Share of Se replaced by S as a control parameter for the lattice parameter a of WMoSe4 (single layer)

At which share of Se replaced by S does the lattice parameter a of WMoSe4 (single layer) reach 3.2542 Å, within 0.0040 Å? This section answers the question with GFN1-xTB calculations in tblite 0.8.0. Calculations are available only at 0, 25, 50, 75 and 100 %.

The first run, at 100 %, gives 3.2344 Å.

A value that is too low at the extreme setting of the range leaves only one direction open. The search continued with 75 % and obtained 3.2559 Å. This satisfies the tolerance around the target 3.2542 Å, and the search concludes after two runs.